The aim is to find the biaxial strain in the (0001) plane at which AlBN2 (R3m) has an elastic constant C13 of 78.5 GPa, within 1.0 GPa. Method: PBEsol in Quantum ESPRESSO. The available settings are -1.5, 0, +1.5 and +3 %, and no others can be run.

Starting at -1.5 % gives 106.1 GPa.

Starting at the extreme setting left a value that is too high. Every remaining setting lies on one side. The next run uses +1.5 % and gives 87.2 GPa.

A straight line through the last two runs reaches the target at about +2.9 %. The nearest available setting is +3 %, which gives 78.4 GPa.

That result is close enough to 78.5 GPa. The search stops after three runs.